Finding the share of In replaced by Al that gives ScIn3O6 (R3) a desired formation energy

Suppose we need the formation energy of ScIn3O6 (R3) to be -2.0703 eV/atom, within 0.0500 eV/atom. Calculations with PBEsol in the unnamed code tell us which share of In replaced by Al achieves this. Calculations are available only at the following settings: 0, 33.3, 66.7 and 100 %.

A first calculation at 100 % yields -3.1855 eV/atom.

The opening run was placed at the edge of the range of settings. Its result fell short of the target, which leaves only the settings on one side to explore. Moving to 33.3 % gives -2.4352 eV/atom.

The last two runs, joined by a straight line, suggest about 1 %. We therefore try 0 %, the nearest available setting, which gives -2.1052 eV/atom.

At 0 % we obtain -2.1052 eV/atom, which meets the target. The search needed three runs.